## Matching a wanted Debye temperature within a set of crystals of space group Fm-3m

Among 10 crystals of space group Fm-3m, one with a Debye temperature of 674 K, within 7 K, is sought. Calculations with r2SCAN in VASP are run one candidate at a time.

The mean atomic mass is known for all candidates. It is listed below.

| candidate | mean atomic mass (u) |
|---|---|
| Fe3Ni | 57 |
| Ba2AlOsO6 | 59 |
| Ba2GaOsO6 | 63 |
| HfTaIr6 | 189 |
| Sr6BiAsN2 | 84 |
| BaCaNb2O6 | 46 |
| Cs2NbSbO6 | 58 |
| Ba2InOsO6 | 68 |
| SrGe2PbO6 | 54 |
| CaNb2O6 | 36 |

We choose candidates using a trend in earlier results for crystals of space group Fm-3m. In these, the Debye temperature is mostly lower when the mean atomic mass is higher. We start with BaCaNb2O6, which gives 547 K. This is under the target. Next is CaNb2O6, with a lower mean atomic mass of 36 u. The result is 677 K. CaNb2O6 meets the target with 677 K. This took two runs.